The task: find among 13 crystals that contain zinc one whose effective electron mass is 0.41 mₑ, within 0.02 mₑ. I worked through the candidates one at a time with PBE in SIESTA. Before choosing, it helps to look at the band gap of the candidates, which earlier calculations have already supplied. The table below gathers them.

| candidate | structure | band gap (eV) |
|---|---|---|
| Mg2Zn2SeS3 | Cm | 2.33 |
| Mg2Zn2TeSeS2 | P1 | 1.60 |
| Zn4CdSe4S | R3m | 0.85 |
| Mg2ZnSe2S | I-4m2 | 2.12 |
| HfZnSi2O7 | C2 | 4.09 |
| Zn8Te3Se2S3 | Pm | 0.89 |
| Zn4AsPH2O10 | P1 | 2.72 |
| Ba2ZnO3 | C2/c | 2.80 |
| MgSc4ZnO8 | F-43m | 3.57 |
| ZnPdO2 | Pmna | 0.90 |
| Zn4SeS3 | Cm | 1.85 |
| ZnGa2S4 | I-4 | 2.28 |
| ZnAl2S4 | spinel | 2.49 |

Among crystals that contain zinc, earlier results suggest that a larger band gap mostly goes with a larger effective electron mass. That gave me a way to choose.

The search opens with HfZnSi2O7, whose effective electron mass turns out to be 0.48 mₑ. The value is too high, so the next candidate has a smaller band gap: MgSc4ZnO8, at 3.57 eV, giving 0.55 mₑ. The result for MgSc4ZnO8 moved away from the target, against the rule of thumb, so the band gap is not all that counts. I carried on with the search. Since the value is too high, I chose Zn4AsPH2O10, with a band gap of 2.72 eV, which is smaller. The result is 0.39 mₑ. That meets the target of 0.41 mₑ, so this crystal is the one.